The question is at which share of Zr replaced by Hf the lattice parameter b of ZrSe2 (Pca2_1) reaches 6.2717 Å, within 0.0030 Å. We answer it with WC calculations in SIESTA. The available runs are at 0, 25, 50, 75 and 100 % only.

The first run, at 75 %, gives 6.2877 Å. Too high, and with a single point the direction is unclear. A second run at 25 % gives 6.3165 Å.

That step went the wrong way, so we try 100 %, on the other side. It gives 6.2737 Å. This is close enough to 6.2717 Å, within the tolerance. The search ends after three runs.